The pressure at which the effective electron mass of S (P3_221) equals 1.06 mₑ, to within 0.02 mₑ, is found by calculations in ABINIT with PBE+D3(BJ). The calculations are restricted to the settings 0, 1.5, 3 and 4.5 GPa.

Starting at 0 GPa gives 1.29 mₑ. The first run, made at the end of the available range, gave too high a value. This leaves the settings on one side only. Of these, 3 GPa is next, and it yields 0.92 mₑ. Fitting a straight line to the last two runs gives roughly 1.9 GPa. The closest setting is 1.5 GPa, where the value is 1.07 mₑ. This meets the target 1.06 mₑ within the tolerance. The search ends, having taken three runs.